## The biaxial strain in the (0001) plane that gives SiO2 (P6_3/mmc) a chosen volume per atom

The volume per atom of SiO2 (P6_3/mmc) should come to 17.52 Å³, within 0.03 Å³. The biaxial strain in the (0001) plane that achieves this is sought with CHGNet 0.3.0 in the chgnet package. Runs are possible only at -1, 0, +1 and +2 %.

A first calculation at 0 % returns 17.29 Å³. The value so far is too low. Since stretching a crystal usually gives it more volume, the next setting is +1 %. It gives 17.51 Å³. Here the search ends, since the result is within the tolerance.